Target: maximum zone-centre phonon frequency without LO shift of TiN (rock salt) equal to 518.7 cm⁻¹ (tolerance 0.8 cm⁻¹). Varied: biaxial strain in the (110) plane. Method: PET-OMAD-S, UPET. No runs are provided outside the set 0, +1, +2 and +3 %.

The search starts at 0 %, which gives 534.5 cm⁻¹.

After the first run, at a boundary setting, the value exceeded the target. The search continues on the one remaining side with +2 %, which yields 524.4 cm⁻¹.

The last two runs, joined by a straight line, give an estimate of +3.1 %. At +3 %, the nearest setting available, the result is 518.6 cm⁻¹.

That lies within the tolerance, so no further runs are made.